## Finding the biaxial strain in the (001) plane at which Nb3Ag2TeS6 (Amm2) reaches a target density

The aim of this numerical experiment is to find the biaxial strain in the (001) plane at which the density of Nb3Ag2TeS6 (Amm2) reaches 5.87 g/cm³, within 0.02 g/cm³, using PET-OMAD-S calculations in UPET. Runs are available at -3, -1.5, 0, +1.5 and +3 % and at no other setting.

At 0 %, the starting point of the search, the result is 5.92 g/cm³. As the current result is too high and stretching a crystal usually lowers its density, the search continues on the side this indicates, with +1.5 %. That run gives 5.81 g/cm³. Between the neighbouring settings 0 % and +1.5 % the result passes the target of 5.87 g/cm³, but neither lies within the tolerance, so no setting is found. The nearest is 0 %, which gives 5.92 g/cm³. A linear interpolation between the two results reaches the target at roughly +0.7 %.